The question was at which biaxial strain in the (0001) plane the volume per atom of MnFeBr6 (R3) reaches 27.34 Å³, within 0.08 Å³. It was answered by calculations with rev-vdW-DF2 in VASP. Calculations are restricted to the settings 0, +1.2, +2.4 and +3.6 %, and no others can be run.

The first run, at 0 %, gave 26.37 Å³. It is known that stretching a crystal usually gives it more volume. With the current value too low, the search was therefore moved to +2.4 %, where 27.36 Å³ was found. The tolerance is met by this value, so the search was concluded.